### Finding the biaxial strain in the (001) plane that gives Mo4Te3SeS4 (Pm) the wanted effective hole mass

Here the target is an effective hole mass of 1.18 mₑ for Mo4Te3SeS4 (Pm), within 0.01 mₑ, and the quantity we vary is the biaxial strain in the (001) plane. Calculations are done with r2SCAN+D3(BJ) in VASP. Keep in mind that calculations are available only at -0.5, 0, +0.5 and +1 %, so the answer has to be one of these settings.

The first run, at +0.5 %, gives 1.11 mₑ. Too low. To learn which direction helps, we make a second run at -0.5 % and obtain 1.28 mₑ. A straight line through the last two runs reaches the target at about +0.09 %. The nearest available setting is 0 %, which gives 1.18 mₑ. The target is met within the tolerance, and the search is complete.